## Screening crystals that contain gallium by band gap

Which of 12 crystals that contain gallium has a band gap of 0.644 eV, within 0.090 eV? We calculate the band gap with r2SCAN in GPAW 26.7.0, one candidate at a time. Note the two steps: the structures were relaxed with PBEsol, and the properties were calculated afterwards with a different method. The following table shows the known mean atomic mass of each candidate.

| candidate | structure | mean atomic mass (u) |
|---|---|---|
| GaInSbAs | R3m | 95.3 |
| Ga2HgS4 | I-4 | 66.9 |
| GaInO3 | P6_3/mmc | 46.5 |
| HfGaPd2 | Heusler | 115.3 |
| Ga2SbP | P-4m2 | 73.0 |
| Ga2In4As3P3 | Cm | 76.4 |
| GaIn3Sb2As2 | Pmm2 | 100.9 |
| TiGa | P4/mmm | 58.8 |
| AlGaAg2O4 | P-3m1 | 47.1 |
| AlGa3As2P2 | P3m1 | 56.0 |
| Y2AlGa3In2O12 | R3 | 41.8 |
| AlGaIn2As4 | Cm | 78.3 |

The choice of candidate is guided by earlier results for crystals that contain gallium, in which a higher mean atomic mass mostly came with a smaller band gap.

For Ga2HgS4, the first candidate, the calculated band gap is 2.193 eV.

The value lies above the target. We therefore choose a crystal with a higher mean atomic mass, namely GaIn3Sb2As2 (100.9 u), which gives 0.000 eV.

The linear estimate from the last two results is a mean atomic mass of about 90.9 u. The closest remaining candidate is GaInSbAs, with 95.3 u, and it yields 0.216 eV.

Drawing a straight line through the previous two points, the target should be near a mean atomic mass of 84.2 u. The nearest remaining candidate is AlGaIn2As4, at 78.3 u, which gives 0.625 eV.

This result meets the tolerance, so this crystal is the one we wanted.